This section determines the biaxial strain in the (100) plane for which the mean nearest-neighbour distance of Al2Ni (C2/m) is 2.450 Å within 0.001 Å. All runs use LDA in VASP 6.6.1. Runs are available at -1.5, -0.75, 0, +0.75 and +1.5 % and at no intermediate or further settings.

At +1.5 %, the first calculation gives 2.440 Å.
With the first run at the edge of the range giving too low a value, the search could only move in one direction. 0 % was therefore used next and gave 2.446 Å.
From the last two runs, a linear estimate gives roughly -1.00 %. The next run is therefore at -0.75 %, the nearest possible setting, and gives 2.451 Å.
This is within the tolerance, so the search ends after three runs.